# Matching a wanted maximum zone-centre phonon frequency without LO shift within crystals that contain gallium

We are looking among 11 crystals that contain gallium for one with a maximum zone-centre phonon frequency without LO shift of 735.9 cm⁻¹, give or take 20.0 cm⁻¹. Each candidate is calculated separately with r2SCAN+D3(BJ)-ATM in the unnamed code. This table gives the known mean atomic mass for every candidate.

```
candidate     structure  mean atomic mass (u)
GaInS2              R3m                 62.17
ZnGa2O4          spinel                 38.40
GaP            wurtzite                 50.35
AlGaSe5             I-4                 70.22
GaCuO2             R-3m                 41.32
Ga3InTeSe3         P3m1                 86.06
GaN            wurtzite                 41.87
Al2GaInN4           I-4                 36.82
Ga2S3                Cc                 47.13
GaS              P6_3mc                 50.89
GaP         zinc blende                 50.35
```

The choice follows a trend seen for crystals that contain gallium. Earlier results show that a higher mean atomic mass mostly comes with a lower maximum zone-centre phonon frequency without LO shift. Starting with GaP (wurtzite), we get 380.1 cm⁻¹. Below the target, so a lower mean atomic mass is next: Al2GaInN4 with 36.82 u. Result: 725.8 cm⁻¹. So this crystal is the one we were looking for.